**Screening films that contain phosphorus by electron affinity**

The runs below search 11 films that contain phosphorus for one with an electron affinity of 3.723 eV, within 0.020 eV. Candidates are taken in turn, and each is calculated with PBE+D3 in GPAW 26.7.0. Structural relaxation was done in a separate, earlier step with PBEsol, and the values here were computed on the resulting structures. The following table lists the candidates together with their band gap, which earlier calculations had already provided.

| candidate | crystal structure | film | band gap (eV) |
|---|---|---|---|
| Ga5AsP4(010) | Cm | 7.8 Å | 1.175 |
| Al2GaP3(010) | – | 12 Å, P at the surface | 1.261 |
| AlGaPN(010) | Cm | 5.2 Å | 1.285 |
| AlP(11-20) | wurtzite | 9.7 Å | 1.903 |
| AlGa2SbP2(11-20) | P3m1 | 4.0 Å | 1.789 |
| GaInBP3(11-20) | P3m1 | 3.7 Å | 1.649 |
| AlGaInP3(11-20) | P3m1 | 4.0 Å | 1.985 |
| Ga2AsP(110) | I-42d | 17.7 Å | 0.957 |
| AlGa2P3(100) | I-4m2 | 3.9 Å | 2.035 |
| GaIn2P3(11-20) | P3m1 | 8.1 Å | 1.376 |
| In2SbP(11-20) | R3m | 8.8 Å | 0.949 |

Earlier results for films that contain phosphorus show that those with a larger band gap mostly have a smaller electron affinity, and this guided the choice of candidates.

A first calculation, for Al2GaP3(010), returns 4.310 eV. Since the value lies above the target, the search moves to a larger band gap and takes AlGa2P3(100) (2.035 eV), which yields 3.709 eV. That result matches the target of 3.723 eV, so this crystal is the one that was sought.